In this example we want to find the biaxial strain in the (0001) plane at which the volume per atom of ZrSiC2 (P3m1) comes to 13.197 Å³, within 0.040 Å³. We answer this with calculations using PBE in VASP. Only -2, -1, 0, +1 and +2 % are available as settings for the runs, and any answer must be chosen from among them.

The first run is made at 0 % and gives a value of 13.459 Å³. Since the result so far is too high and since stretching a crystal usually gives it more volume, the sensible next step is −2 %. Running it gives 13.078 Å³. The last two runs define a straight line that crosses the target at around −1.4 %. At −1 %, the closest setting to that, the result is 13.269 Å³. Here the search ends without a match. The settings −2 % and −1 % sit next to each other, and the target 13.197 Å³ falls between their results, but both miss it by more than the tolerance allows. The nearest is −1 %, which gives 13.269 Å³, and drawing a straight line between the two results suggests the target would be met at about −1.4 %.